We seek the share of N replaced by P at which BN (wurtzite) attains a longitudinal speed of sound of 10.6 km/s to within 0.2 km/s, determining it through PET-OMAD-S calculations in UPET. Only the settings 0, 25, 50, 75 and 100 % are accessible to the calculations, which restricts the comparison to these points.

The opening run is made at 0 % and returns 15.5 km/s. A value that is too high at the very end of the range leaves only the settings on one side to be tried, and the search accordingly moved to 25 %, where the result was 13.3 km/s. Drawing a straight line through the last two points suggests roughly 56 %, so the run is made at the nearest setting, 50 %, which yields 12.0 km/s. A straight line through the last two runs reaches the target at about 77 %, and the nearest available setting, 75 %, gives 11.1 km/s. Linear estimation from the two most recent results places the target near 89 %. The closest setting on offer is 100 %, where the result is 10.7 km/s. The result is therefore close enough to the target, and the search concluded after five runs.

The following table gathers all of the runs just described, kept in their original sequence.

```json
[
  {"share replaced (%)": 0, "longitudinal speed of sound (km/s)": 15.5},
  {"share replaced (%)": 25, "longitudinal speed of sound (km/s)": 13.3},
  {"share replaced (%)": 50, "longitudinal speed of sound (km/s)": 12.0},
  {"share replaced (%)": 75, "longitudinal speed of sound (km/s)": 11.1},
  {"share replaced (%)": 100, "longitudinal speed of sound (km/s)": 10.7}
]
```